Which share of Ti replaced by Zr gives Hf4Ti3IrSi8 (Pm) the longitudinal speed of sound we want?

Calculations with PET-OMat-S, run in UPET, are used here to find the share of Ti replaced by Zr that brings the longitudinal speed of sound of Hf4Ti3IrSi8 (Pm) to 5.464 km/s within 0.005 km/s. Runs are possible at 0, 33.3, 66.7 and 100 %, and at no other settings.

Starting at 0 %, the calculation gives 5.505 km/s. With the first run at a limit of the range and its value too high, the remaining candidates all lie on one side. Trying 33.3 % next gives 5.465 km/s. That is within the tolerance, so the search ends after two runs.